## Search over thickness of a film with (110) faces for the work function of Al2Ru (I4/mmm)

Search over thickness of a film with (110) faces for Al2Ru (I4/mmm). Goal: work function = 4.460 eV within 0.003 eV. Runs: r2SCAN, VASP. Runs are available only at 4.5, 8.9, 13.4 and 17.8 Å.

Initial setting 13.4 Å, result 4.451 eV.

To see which way to go from a value that is too low, run at 8.9 Å. It gives 4.459 eV.

That meets the tolerance. No further runs needed.